**Which of the crystals of space group P6/mmm has the wanted density**

I want to find, among 13 crystals of space group P6/mmm, one with a density of 6.45 g/cm³ within 0.30 g/cm³. Each candidate is calculated separately with SevenNet-0 in SevenNet. Below is the mean atomic mass of every candidate, known before the search.

\begin{tabular}{lr}
\hline
candidate & mean atomic mass (u) \\
\hline
MnB2 & 25.52 \\
LaRu3Si2 & 83.05 \\
CaNi5 & 55.59 \\
MgB2 & 15.31 \\
NaAlPt3 & 127.04 \\
WS3 & 70.00 \\
ZrTi2 & 62.32 \\
YGa2 & 76.12 \\
CaZn2 & 56.95 \\
LiGa2 & 48.80 \\
ZrFe6Ge6 & 66.31 \\
ScTi6Sn6 & 80.34 \\
NbFe6Pb6 & 128.55 \\
\hline
\end{tabular}

Earlier results for crystals of space group P6/mmm show that those with a higher mean atomic mass mostly have a higher density. I use this to choose the next candidate.

For WS3, my first candidate, I obtain 4.27 g/cm³. Too low. I move to a higher mean atomic mass and choose LaRu3Si2 (83.05 u), which gives 8.14 g/cm³. A linear estimate from the last two results gives a mean atomic mass of about 77.35 u. The closest remaining candidate is YGa2 (76.12 u), which yields 5.97 g/cm³. I draw a straight line through the last two results. It meets the target at a mean atomic mass near 77.65 u, so I take ScTi6Sn6, with 80.34 u, and get 6.39 g/cm³. The result is within the tolerance, so this is the crystal I wanted.